## Determination of the biaxial strain in the (110) plane that sets the density of Be2Ge (antifluorite)

At which biaxial strain in the (110) plane does the density of Be2Ge (antifluorite) come to 3.714 g/cm³, to within 0.006 g/cm³? Calculations with PBE in GPAW 26.7.0 are used to find out. Permitted settings for the runs: 0, +0.75, +1.5 and +2.25 %.

The search starts at +1.5 %, with a result of 3.754 g/cm³. Given that the present value is too high and that stretching a crystal usually lowers its density, the appropriate next setting is +2.25 %. It gives 3.711 g/cm³. This meets the target of 3.714 g/cm³ within the tolerance, and the search stops here.